Picking one of the crystals that contain silver by its minimum direct gap

There are 8 crystals that contain silver to choose from. The target is a minimum direct gap of 0.6 eV, with a tolerance of 0.1 eV. The candidates are calculated one after another with PBE in Quantum ESPRESSO.

For each candidate, the formation energy is already known from earlier work. The table shows these values.

| candidate | structure | formation energy (eV/atom) |
|---|---|---|
| KAg3O2 | P-3m1 | -0.351 |
| Li2AlAgN2 | Pmn2_1 | -0.399 |
| LiTaNbAgO6 | C2 | -2.248 |
| Cu3Ag3N2 | P-4m2 | 0.545 |
| K2InAgCl6 | Fm-3m | -1.361 |
| KIn2AgSe4 | I-4 | -0.607 |
| Li2Al3AgO6 | C2/m | -2.309 |
| CuAgCl2 | R3m | -0.422 |

We use a trend to guide the search. For crystals that contain silver, earlier results link a higher formation energy to a smaller minimum direct gap in most cases.

1. For the first run, I chose KAg3O2. Its calculated minimum direct gap is 1.4 eV.
2. This is too high. The next choice is Cu3Ag3N2, which has a higher formation energy of 0.545 eV/atom. Its result is 0.6 eV.

Cu3Ag3N2 meets the target with 0.6 eV. This took two runs.